Target volume per atom among crystals that contain calcium

A crystal with a volume per atom of 13.63 Å³, within 0.40 Å³, is sought among 16 crystals that contain calcium. One candidate at a time is calculated with r2SCAN in the unnamed code.

For all candidates, the mean atomic mass is known in advance, as listed below.

| candidate | structure | mean atomic mass (u) |
|---|---|---|
| Ca2Zr2S3O3 | Fmm2 | 41 |
| CaZrAl2O6 | R32 | 28 |
| CaCdC2O6 | R-3 | 27 |
| Sr2CaV2O7 | Amm2 | 36 |
| CaMgC2O6 | R-3 | 18 |
| Ca3V2O7 | I4/mmm | 28 |
| Ca2Ti2S5O | Fmm2 | 35 |
| Ca3InO | Pm-3m | 50 |
| SrCaF4 | P4/mmm | 34 |
| CaZnC2O6 | R-3 | 23 |
| CaF2 | P6_3/mmc | 26 |
| Sr3Ca3V4O14 | Cmmm | 34 |
| CaO | rock salt | 28 |
| Ca2Ti2SO5 | Fmm2 | 29 |
| SrCaF4 | P4/nmm | 34 |
| CaTiS3 | I4/mcm | 37 |

Earlier results for crystals that contain calcium show that those with a higher mean atomic mass mostly have a larger volume per atom. This guides the choice among the candidates. Candidate 1 is CaF2. Its volume per atom is 12.01 Å³. Too low a result calls for a higher mean atomic mass. The candidate Ca2Ti2SO5, at 29 u, gives 13.99 Å³. The crystal therefore meets the target. No further candidates were examined.